At what biaxial strain in its plane would the electron affinity of PtSe2 (single layer) reach 4.51 eV, within 0.01 eV? Calculations with PBEsol in GPAW were used to find out. Only a fixed set of settings was available for the simulations: -1.5, 0, +1.5 and +3 %.

Starting at −1.5 %, the calculation returned 4.31 eV. The first run had used the setting at one end of the range, and its value came out too low. That left only settings on one side, so the next run used 0 %, which gave 4.37 eV.

Fitting a straight line to the last two runs gave an estimate of about +3.5 %. The closest available setting was +3 %, and it yielded 4.51 eV. This result fell within the tolerance, so no further runs were needed. In all, the search took three runs.